We search for the biaxial strain in the (0001) plane that brings the density of Ba2SO (R-3m) to 5.116 g/cm³. The tolerance is 0.009 g/cm³. All runs use PBEsol in VASP. The settings available for runs are -1, 0, +1 and +2 %, and no others.

First run: at -1 %, the value is 5.289 g/cm³. So far the result is too high. Since stretching a crystal usually lowers its density, the next run uses 0 %. The result is 5.229 g/cm³. By a linear estimate, the target lies at about +1.9 %. The next run is at +2 %, the nearest available setting. It yields 5.117 g/cm³. The target of 5.116 g/cm³ is reached at +2 %, where the value is 5.117 g/cm³.

The following table collects every run, in order of execution.

```
strain (%)  density (g/cm³)
-1                    5.289
0                     5.229
2                     5.117
```